This brief searches 12 crystals of 5 elements for a bulk modulus of 61 GPa within 6 GPa. Candidates are calculated one by one with PET-OMAD-S in UPET 0.3.1. Earlier calculations supply the volume per atom for the candidates, tabulated here.

| candidate | structure | volume per atom (Å³) |
|---|---|---|
| Mg2CdPI2Cl | P4/mmm | 25.7 |
| Mg3Zn2HgSe2S4 | Cm | 22.9 |
| Y2Sc4AlGaN8 | Cmmm | 11.5 |
| Al2In2SbAs2N | Pmm2 | 22.5 |
| Al4GaIn2BN8 | Cm | 11.1 |
| Cd4Hg4Te3Se4S | R3m | 30.2 |
| ZnBe2Cd4HgSe8 | Cm | 24.3 |
| Cd2SiGeAsP3 | P1 | 22.2 |
| Ba2SrAl3Si3H3 | R3 | 19.7 |
| Hf4ZnAl4Ga2Ag | P-1 | 16.7 |
| TiSn3Te2Se2S4 | C2/m | 25.1 |
| TaNbW2C2N2 | Pmm2 | 10.5 |

In crystals of 5 elements, as earlier results show, a lower bulk modulus mostly accompanies a larger volume per atom. The search uses this as a guide. Starting with TiSn3Te2Se2S4, the calculated bulk modulus is 37 GPa. Below target. Next is Mg3Zn2HgSe2S4, whose volume per atom is smaller, at 22.9 Å³. It returns 58 GPa. Close enough to 61 GPa, so this crystal is the one looked for.